### Finding a target minimum direct gap among crystals of space group P3m1

The task was to find a crystal with a minimum direct gap of 2.776 eV, within 0.100 eV, among 14 crystals of space group P3m1. Calculations used HSE06@PBE in GPAW, one crystal after another. The crystal structures had been relaxed with r2SCAN before these calculations. For each candidate, the mean atomic mass was known in advance. The table gives it.

```
candidate	mean atomic mass (u)
ZnCd2HgS4	77.38
Zn2Hg2SeS3	88.39
AlIn2N3	49.77
AlInAs2	72.91
Si3GeO8	23.74
Ga5InN6	45.62
AlGaBN3	24.92
Mg3HgS4	50.22
MgCdHgSe3	95.70
AlGa2As3	65.20
Zn5HgTe6	107.76
Zn2HgS3	71.25
MgZnCd4S6	60.97
GaB2PN2	25.06
```

Among crystals of space group P3m1, a higher mean atomic mass had mostly gone with a smaller minimum direct gap in earlier results. We used this to choose.

The search began with AlIn2N3, which gave 1.319 eV. Below the target. A crystal with a lower mean atomic mass was needed. We took GaB2PN2 (25.06 u), which gave 1.762 eV. This was too low. We picked Si3GeO8, with a lower mean atomic mass of 23.74 u. The result was 6.710 eV. That was too high. So a crystal with a higher mean atomic mass came next: AlGaBN3, with 24.92 u. It gave 4.796 eV. The target window for mean atomic mass was set at 24.92 u to 25.06 u. It followed from the earlier results and the rule that guided the search. No candidate left untried had a mean atomic mass inside it. The nearest value was GaB2PN2's, 1.762 eV. The search ended there.